Problem: at which biaxial strain in the (001) plane does the in-plane stress of ZrNbO4 (P-4m2) reach −9.0 GPa, to within 0.9 GPa? This is answered by calculations with r2SCAN in VASP. The available settings are -1.5, -0.75, +0.75 and +1.5 %. Runs cannot be performed anywhere else.

We start at −0.75 % and obtain −4.6 GPa. At present the value is too high. It is known that more stretching needs more tensile stress, so the search moves to −1.5 %. This gives −9.3 GPa. The result agrees with the target of −9.0 GPa within the tolerance, so no further runs are needed. Interpolation between the runs puts the exact value of −9.0 GPa at about −1.452 %.